**Selection from crystals that contain chlorine by formation energy**

For 11 crystals that contain chlorine, the aim was to find one with a formation energy of -1.46 eV/atom, within 0.05 eV/atom. The formation energy was obtained one candidate at a time, with rVV10 in the unnamed code. For each candidate the mean nearest-neighbour distance was known beforehand from earlier calculations, as shown in the following table.

```
candidate    structure  mean nearest-neighbour distance (Å)
HfPbCl6           Pmma                                2.682
P2H2C9S2Cl2        P-1                                1.452
PbHCl2          P2_1/c                                2.012
ZrPbCl6           Pmma                                2.689
HCCl2           P2_1/c                                1.447
BiTeCl          P6_3mc                                3.038
TiCrCl2O2         Pmm2                                2.128
H3CCl           P2_1/c                                1.236
Tl2ICl            Amm2                                3.162
TiPbCl6           Pmma                                2.618
MnFeCl4           C2/m                                2.508
```

The candidates were chosen with the help of earlier results for crystals that contain chlorine, in which a larger mean nearest-neighbour distance mostly goes together with a lower formation energy.

1. The first candidate taken was HCCl2, and its formation energy came out as -0.34 eV/atom.
2. The result exceeded the target, and TiPbCl6, whose mean nearest-neighbour distance was 2.618 Å, was chosen for its larger mean nearest-neighbour distance. It gave -1.33 eV/atom.
3. A linear estimate from the last two results places the target at a mean nearest-neighbour distance of about 2.772 Å. The nearest remaining candidate is ZrPbCl6, at 2.689 Å, which gave -1.47 eV/atom.

With this value the target of -1.46 eV/atom is reached within the tolerance, and this crystal was taken as the answer after three runs.